Looking for a target effective hole mass among crystals that contain indium

The question here is which of 8 crystals that contain indium has an effective hole mass of 0.15 mₑ, within 0.02 mₑ. We calculate the effective hole mass for one candidate at a time with r2SCAN+SOC in the unnamed code. We start from the band gap of the candidates, which earlier calculations have already provided.

| candidate | band gap (eV) |
|---|---|
| ScIn2BN4 (P3m1) | 0.95 |
| ZrIn2F6 (C2/m) | 2.92 |
| Sc3In2N5 (Immm) | 1.41 |
| Ga5In3N8 (P3m1) | 0.74 |
| InBN2 (R3m) | 1.16 |
| InCu2BSe4 (I-4) | 0.91 |
| Zn3In3As2PTe3 (Cm) | 0.53 |
| Al2InSb2As (Cm) | 0.87 |

To choose among the candidates, we lean on earlier results for crystals that contain indium. In those, a larger band gap mostly came with a larger effective hole mass.

Starting with Ga5In3N8, we get 0.46 mₑ.

The result is above the target, so we move to a smaller band gap and try Zn3In3As2PTe3, at 0.53 eV. It gives 0.16 mₑ.

This is close enough to the target of 0.15 mₑ, so the search ends with this crystal after two runs.